Our goal: tune the share of N replaced by P until the mean nearest-neighbour distance of YAl3N4 (Cm) comes to 2.1043 Å, to within 0.0200 Å. Each run is a PBEsol calculation done in VASP 6.6.1. The list of possible settings is short: 0, 25, 50, 75 and 100 %. Nothing outside that list can be run.

A first run at 0 % gives 1.9314 Å. Starting at the edge of the available settings gave a value below what we want. Nothing lies past that edge, so the search can only continue inward, with 25 %. That run gives 1.9774 Å. A straight line through the two most recent points crosses the target at about 94 %. Running at the nearest setting, 100 %, gives 2.4049 Å. Putting a straight line through the last two results puts the target at roughly 47 %. The closest setting is 50 %, and there we get 2.0642 Å. We know the answer lies somewhere between 50 % and 100 %. So we pick 75 % in that range and get 2.1707 Å. So the search ends without a setting that works. The results for 50 % and 75 % sit on either side of 2.1043 Å, and each is outside the tolerance. Of the two, 50 % comes closest, with 2.0642 Å. Drawing a straight line between them, we would reach the target at roughly 59 %.